The substitution energy of iodine-doped crystals and the selection of a candidate

The search covered 11 iodine-doped crystals, and the aim was a substitution energy of 0.5 eV, within 0.1 eV. The substitution energy was obtained for each candidate in turn with MACE-MPA-0+D3(BJ) in MACE.

The distance to the site's neighbours of each candidate was known from earlier calculations and is listed in the following table.

```
candidate   crystal structure                            defect  mean distance to neighbours (Å)
Bi2Te2S                  R-3m         I-doped, cell of 35 atoms                           3.2229
WTeS                    P-6m2         I-doped, cell of 24 atoms                           2.7443
Bi2Sb4Te9                 P-1         I-doped, cell of 30 atoms                           3.2200
In6TeSe3S2                  –  I-doped, sheet, cell of 36 atoms                           3.0018
Al4TeSe2S                P3m1         I-doped, cell of 32 atoms                           2.7913
WSe2                 P6_3/mmc         I-doped, cell of 24 atoms                           2.7812
WTeSe                  P6_3mc         I-doped, cell of 24 atoms                           2.7838
HfSnSe4                 P-3m1         I-doped, cell of 24 atoms                           2.9827
MoS2                      R3m         I-doped, cell of 48 atoms                           2.7180
ZnTe                 wurtzite         I-doped, cell of 36 atoms                           2.8864
Zr2Hf3SeS9                 Cm         I-doped, cell of 30 atoms                           2.9501
```

For iodine-doped crystals, earlier work had found that the substitution energy tended to be lower when the distance to the site's neighbours was larger. This served as a guide in choosing candidates.

A first calculation, for I-doped WSe2, gave a substitution energy of 0.8 eV. This was too high, so a crystal with a larger distance to the site's neighbours was taken next: I-doped ZnTe, whose distance to the site's neighbours was 2.8864 Å. It gave −0.4 eV. A straight line through the two most recent results met the target at a distance to the site's neighbours of about 2.8075 Å. Since I-doped Al4TeSe2S came nearest with 2.7913 Å, it was taken next and gave 0.5 eV. With this, the crystal in question had been found, and the search concluded.